### Choice of biaxial strain in the (001) plane for a target volume per atom in Ti2SnPb3O9 (P4mm)

Problem: at which biaxial strain in the (001) plane does the volume per atom of Ti2SnPb3O9 (P4mm) reach 12.889 Å³, within 0.010 Å³? Calculations with PBEsol in VASP answer this. The set of settings for which results can be obtained is limited to -1.5, -1, -0.5 and 0 %.

Starting at -1 % gives 13.029 Å³.

Since the value exceeds the target and one run gives no direction, the next run is at 0 %. The result is 12.883 Å³. This meets the target 12.889 Å³ within the tolerance. The search ends, having taken two runs.